The question is at which strain along [010] under uniaxial stress the transverse strain of TaNb4C5 (C2/m) reaches -0.41 %, to within 0.09 %. We answer it by calculation with PET-OMAD-S in UPET. The calculations are limited to a fixed set of settings, namely -3, -1.5, +1.5 and +3 %, and no values in between are available.

The first calculation is done at -1.5 %. It gives 0.48 %. The value so far is too high. Since a crystal that is stretched in one direction usually shrinks across it, the next setting should lie on the side this indicates, and so we take +1.5 %, which gives -0.45 %. This result is within the tolerance, so the search is finished.